Calculations with PET-MAD-S 1.6+D3(BJ) in UPET determine the biaxial strain in the (10-10) plane at which the mean nearest-neighbour distance of Al3InP4 (R3m) comes to 2.387 Å, within 0.001 Å. The accessible settings are limited to -0.75, 0, +0.75 and +1.5 %.

First run: -0.75 %, with 2.366 Å. With the value too low and given that stretching a crystal usually moves its atoms apart, the next run uses +0.75 %. It gives 2.386 Å. The result is within the tolerance, so the search stops here, after two runs.